Dependence of the formation energy of WO3 (P6/mmm) on share of O replaced by S

For WO3 (P6/mmm), the share of O replaced by S is sought at which the formation energy comes to −2.1729 eV/atom, with a tolerance of 0.1000 eV/atom. The runs are PBEsol calculations performed in VASP 6.6.1. Runs can be performed at 0, 33.3, 66.7, 77.8 and 100 % and at no other settings.

The first run, at 100 %, gives −0.0673 eV/atom. The search began at an extreme of the available settings. The value obtained there was too high, which leaves only settings on one side. Of these, 77.8 % is taken next and gives −0.3152 eV/atom. The value moved towards the target but not far enough. Continuing in the same direction, the run at 33.3 % gives −1.2351 eV/atom. Since the last step moved towards the target without reaching it, the setting is advanced further, to 0 %, where the value is −2.1907 eV/atom. The result is within the tolerance, so the search is complete after four runs.